### Which of the crystals of three elements has the wanted effective electron mass

Target: an effective electron mass of 0.585 mₑ, within 0.040 mₑ. Candidates: 10 crystals of three elements. Each is calculated in turn with BLYP in SIESTA 5.4.2. The calculations use structures relaxed beforehand with PBE. From earlier calculations, the candidates have the following values of minimum direct gap.

\begin{tabular}{lr}
\hline
candidate & minimum direct gap (eV) \\
\hline
Al4P3N (R3m) & 0.5 \\
Tl3As5O9 (P31m) & 3.1 \\
Rb3As5O9 (P31m) & 3.2 \\
TaSbO5 (Pm) & 1.4 \\
ScInN2 (P3m1) & 1.3 \\
HfPb3F10 (Pmmm) & 3.5 \\
ScBO3 (R-3c) & 4.2 \\
GaBO3 (R-3c) & 3.7 \\
HfGe3F10 (Pmmm) & 3.1 \\
HfSn3F10 (Pmmm) & 2.6 \\
\hline
\end{tabular}

The choice follows a trend seen in earlier results for crystals of three elements. There, a larger minimum direct gap mostly means a larger effective electron mass.

TaSbO5 is calculated first. It gives 0.448 mₑ.

Too low. Next is a crystal with a larger minimum direct gap, HfSn3F10 at 2.6 eV. Result: 0.450 mₑ.

This is too low. The next candidate is HfGe3F10, whose minimum direct gap is larger, at 3.1 eV. It gives 0.558 mₑ.

This is the crystal searched for. The search ends.